A target density among crystals of space group P4/mmm that contain cobalt

Problem: which of 10 crystals of space group P4/mmm that contain cobalt has a density of 6.773 g/cm³, within 0.200 g/cm³? The density is calculated with PBEsol in VASP 6.6.1, one candidate at a time.

The following table lists the mean atomic mass of the candidates, which is known beforehand.

```json
[
  {"candidate": "Ca2MnCoO6", "mean atomic mass (u)": 29},
  {"candidate": "FeCo6Sb", "mean atomic mass (u)": 66},
  {"candidate": "Co2NiRh", "mean atomic mass (u)": 70},
  {"candidate": "CoCu", "mean atomic mass (u)": 61},
  {"candidate": "CoNiSn4", "mean atomic mass (u)": 99},
  {"candidate": "Co5Pd", "mean atomic mass (u)": 67},
  {"candidate": "CoRuMo2", "mean atomic mass (u)": 88},
  {"candidate": "Sr2FeCoO6", "mean atomic mass (u)": 39},
  {"candidate": "Zn2CoAu", "mean atomic mass (u)": 97},
  {"candidate": "MgFeCo2", "mean atomic mass (u)": 50}
]
```

The choice is guided by earlier results for crystals of space group P4/mmm that contain cobalt: in these, a higher mean atomic mass mostly comes with a higher density.

We start with Co2NiRh. The result is 10.223 g/cm³.

The value is above the target. The next candidate, Sr2FeCoO6, has a lower mean atomic mass of 39 u and yields 5.916 g/cm³.

Linear estimate: mean atomic mass about 45 u. Nearest remaining candidate: MgFeCo2, 50 u. Result: 6.800 g/cm³.

This is the crystal that was looked for. The search took three runs.